At which strain along [001] under uniaxial stress does the volume per atom of CrReO4 (Immm) reach 10.862 Å³, within 0.008 Å³? I answer this with MACE-MPA-0 calculations in MACE 0.3.16. I can run calculations only at the following settings: 0, +0.75, +1.5 and +2.25 %.

Starting at 0 %, I get 10.813 Å³.

The value so far is too low. Since stretching a crystal usually gives it more volume, I moved to +0.75 %, which gives 10.863 Å³. That is within the tolerance, so the search ends here.